At which pressure does the mean nearest-neighbour distance of Hf2Nb (P-3m1) reach 2.9162 Å, within 0.0010 Å? Calculations with PBE in VASP answer this. Runs could be performed at 0, 1, 2 and 4 GPa and at no other settings.

The first run, at 0 GPa, gives 2.9400 Å. Here the value was too high, and pressure usually brings the atoms closer together. The next setting chosen on that basis was 1 GPa, giving 2.9335 Å.

The last two runs, joined by a straight line, point to about 3.7 GPa. The closest available setting, 4 GPa, gives 2.9159 Å. That result is within the tolerance, and no further runs were needed.

Below, each of the runs described in this section is listed in the order in which it was made.

```
pressure (GPa)  mean nearest-neighbour distance (Å)
0                                            2.9400
1                                            2.9335
4                                            2.9159
```